The question is which of 10 crystals of space group Pa-3 has an elastic constant C12 of 72.13 GPa, within 0.70 GPa. We calculate the elastic constant C12 with PBEsol in VASP 6.6.1, one candidate at a time. Each candidate's formation energy is already known from earlier calculations, and the table shows them.

```
candidate,formation energy (eV/atom)
NiAs2,-0.291
FeSe2,-0.450
PtAs2,-0.550
AuSb2,-0.100
ZnSe2,-0.337
PdP2,-0.487
CuSe2,-0.113
SnO2,-1.695
RuS2,-0.705
CoSe2,-0.377
```

So for crystals of space group Pa-3, the earlier results suggest a rule: when the formation energy is higher, the elastic constant C12 is mostly lower. We use that to pick candidates.

1. For the first run we take PdP2 and get 68.89 GPa.
2. We're under the target, so the next candidate should have a lower formation energy. RuS2 has -0.705 eV/atom, and it comes out at 71.72 GPa.

So this crystal is the match, and the search ends after two runs.